Worked exercise: setting the volume per atom of Si7Sn3 (I-4m2) through the strain along [001] under uniaxial stress

For Si7Sn3 (I-4m2), the question was which strain along [001] under uniaxial stress would bring the volume per atom to 24.059 Å³, within 0.020 Å³. Runs with r2SCAN in VASP 6.6.1 were made to settle it. The available settings were -1.5, -0.75, 0, +0.75 and +1.5 %, and no calculations were made between or beyond them.

At 0 %, the first calculation gave 23.984 Å³. Given a value that was too low, and given that stretching a crystal usually gives it more volume, the search moved to +0.75 %. The calculation returned 24.063 Å³. With the result inside the tolerance around the target of 24.059 Å³, the search finished after two runs. Between the runs, interpolation gave about +0.712 % as the setting for exactly 24.059 Å³.